Calculations with SevenNet at the SevenNet-l3i5 level are used to find the biaxial strain in the (110) plane at which Sr2HfRuO6 (P4/mmm) has a mean nearest-neighbour distance of 2.14 Å ± 0.01 Å. Runs exist for -3, -1.5, 0, +1.5 and +3 % only. Other settings are not covered.

Run 1: −1.5 %, result 2.16 Å.

−3 % is chosen next. The value so far is too high, and stretching a crystal usually moves its atoms apart. The run with −3 % gives 2.14 Å.

This value meets the target within the tolerance, and the search is finished after two runs.